At which biaxial strain in the (001) plane does the mean nearest-neighbour distance of Al3In2As5 (C2) come to 2.4769 Å, within 0.0008 Å? We run PBEsol calculations in VASP to find out. At present the workflow accepts just the settings -1.5, -1, -0.5 and 0 %.

We begin with a run at -1 %, which gives 2.4823 Å.
The result so far is too high. Since stretching a crystal usually moves its atoms apart, the search moves to -1.5 %, which gives 2.4769 Å.
This falls within the tolerance, which completes the search in two runs.